At which biaxial strain in the (001) plane does the band gap of CuBiS2 (Pnma) come to 0.36 eV, to within 0.01 eV? This question is addressed through PBE calculations carried out in VASP. It should be noted that results can be obtained only at 0, +1.2, +2.4 and +3.6 %.

The initial run was made at +3.6 % and produced 0.30 eV. The starting setting was the most extreme one available. Its value fell short of the target. Settings on the far side do not exist, so the search moved the other way. With +2.4 %, the value is 0.35 eV. The result is within the tolerance, so no further runs are required.